The aim is to identify which of 14 crystals that contain fluorine has a band gap of 7.0 eV, within 0.3 eV. The band gap is calculated for one candidate at a time, using LDA in SIESTA.

The formation energy of each candidate is known from earlier calculations and is listed below.

| candidate | structure | formation energy (eV/atom) |
|---|---|---|
| Mg2CdPbF8 | I4/mmm | −3.107 |
| TiSnF6 | Fm-3m | −3.226 |
| NaZnCO3F | P-6m2 | −2.080 |
| Nb3O7F | Cmmm | −3.219 |
| MgF2 | rutile | −3.875 |
| Ca2YTaF12 | C222 | −4.066 |
| NaMgF3 | Pnma | −3.677 |
| Pb2AsF | Pmmn | −0.898 |
| NaBrF | I4/mmm | −2.081 |
| Ba3SrF8 | Pm-3m | −4.322 |
| Nb2SbO7F | Amm2 | −2.620 |
| RbNaPb2F6 | P4/mmm | −2.530 |
| SrAlS2F | P4/mmm | −2.376 |
| ZnAgF3 | Pnma | −1.968 |

Previous calculations on crystals that contain fluorine show a tendency for the band gap to be smaller when the formation energy is higher. This tendency informs the choice of the next candidate.

The search begins with Pb2AsF. Its band gap is calculated to be 0.0 eV.

Being below the target, this result points to a crystal with a lower formation energy. NaMgF3, whose formation energy is −3.677 eV/atom, gives 7.0 eV.

The calculation for NaMgF3 yields 7.0 eV, which is within the tolerance. This concludes the search after two runs.